**Search of films that contain nickel for a specified value of maximum atomic spin moment**

This section describes a search among 11 films that contain nickel for one whose maximum atomic spin moment equals 3.5 μB, within 0.1 μB. Each candidate is calculated individually with PBEsol in Quantum ESPRESSO 7.5. The atomic positions and cell parameters were fixed at the result of a preceding relaxation with PBE. Earlier calculations provide the density of states near the Fermi level for every candidate, as summarised in the following table.

| candidate | crystal structure | film | DOS within 0.2 eV of the Fermi level (states/eV per atom) |
|---|---|---|---|
| Ni2AuPt(110) | – | 8 Å, Au at the surface | 1.5 |
| FeNi(101) | – | 10 Å, Fe at the surface | 0.9 |
| NiPdPt2(110) | Pmmm | 8.9 Å | 1.7 |
| NiPt(110) | – | 8 Å, Pt at the surface | 1.7 |
| Fe4Ni(001) | – | 7 Å, Fe at the surface | 1.3 |
| MnFeNi(110) | – | 8 Å, Fe at the surface | 1.1 |
| Mn2Fe2Ni(001) | – | 7 Å, Mn at the surface | 2.0 |
| Fe2NiRu2(001) | – | 7 Å, Ru at the surface | 1.7 |
| LiMnNi(110) | – | 8 Å, Li at the surface | 0.7 |
| FeNi3(111) | – | 8 Å, Ni at the surface | 0.9 |
| Fe3Ni5Ru2(101) | – | 10 Å, Ru at the surface | 1.1 |

Among films that contain nickel, a higher density of states near the Fermi level has mostly been found together with a smaller maximum atomic spin moment in earlier results, and the search is directed accordingly.

Starting with Fe3Ni5Ru2(101), the result obtained is 2.8 μB. Being below the target, this result points to a crystal with a lower density of states near the Fermi level. FeNi(101), whose density of states near the Fermi level is 0.9 states/eV per atom, gives 2.8 μB. Since the result falls short of the target, the next candidate should have a lower density of states near the Fermi level. LiMnNi(110), at 0.7 states/eV per atom, is selected and yields 3.5 μB. This crystal meets the criterion, and no further candidates need to be examined.